Which of 13 crystals that contain titanium has a shear modulus of 134.7 GPa, within 4.0 GPa? The shear modulus is calculated for one candidate at a time with PET-OMat-S in UPET. The formation energy of each candidate is known from earlier calculations. The table lists it.

```
candidate,structure,formation energy (eV/atom)
TiAlRu6,Pmm2,-0.1606
Ti2VMoSi4,Pmm2,-0.3862
ZrTiPdSi3,Amm2,-0.5455
TiAl2Ag,P4/mmm,-0.3039
ZrHf4TiN6,C2/m,-1.7996
HfTiCuSb3,Pmm2,-0.3047
HfTiV2C2N2,P4/mmm,-0.9658
TiNbVSi6,P2,-0.5068
TiReSnTe6,Cm,-0.2392
HfTiSi4,F222,-0.4836
HfTi5Ga4,P4/m,-0.4093
ZrTiSi,P4/nmm,-0.7689
Ti2V2PdSi3,Pm,-0.4713
```

For crystals that contain titanium, earlier results link formation energy and shear modulus. A higher formation energy usually comes with a lower shear modulus. The next candidate is chosen on this basis.

The first calculation, for Ti2V2PdSi3, gives 57.9 GPa. The result is below the target, so a crystal with a lower formation energy comes next. This is ZrTiSi, with −0.7689 eV/atom. Its result is 54.9 GPa. The result for ZrTiSi moved away from the target, against the rule of thumb. So the formation energy is not all that counts. The search goes on. Since the result falls short of the target, we turn to a lower formation energy and take ZrHf4TiN6, with −1.7996 eV/atom, which gives 135.8 GPa. This is the crystal sought. The search took three runs.